The 13 candidates are crystals that contain aluminium, and the aim is a Debye temperature of 222 K within 20 K. Calculations use PET-OMat-S+D3(BJ) in UPET, one candidate per run. Earlier calculations give the following values of mean nearest-neighbour distance for the candidates.

| candidate | mean nearest-neighbour distance (Å) |
|---|---|
| SrAlInS4 (Ama2) | 2.4037 |
| Al4GaAs5 (Imm2) | 2.4548 |
| Al4GaInSb2As4 (Cm) | 2.5031 |
| Sc4AlInN6 (Cmmm) | 2.1621 |
| Al2CuAgTe4 (I-42m) | 2.5986 |
| Al2Ga2BP5 (R3m) | 2.2344 |
| Al4As3P (P-43m) | 2.4078 |
| AlGaInSb3 (Pm) | 2.6858 |
| Y2VAlO7 (Cm) | 1.8378 |
| Al3In3Sb2As3P (P31m) | 2.5107 |
| AlGaPN (P3m1) | 2.0638 |
| MgAlSbTe (R3m) | 2.6915 |
| AlF3 (R-3c) | 1.8181 |

Previous results for crystals that contain aluminium indicate that a larger mean nearest-neighbour distance mostly comes with a lower Debye temperature. Candidates were chosen with this in mind. For Al4GaAs5, taken first, the Debye temperature is 367 K. Too high. Next comes AlGaInSb3, whose mean nearest-neighbour distance is larger (2.6858 Å). Result: 227 K. This crystal meets the target. The search was completed in two runs.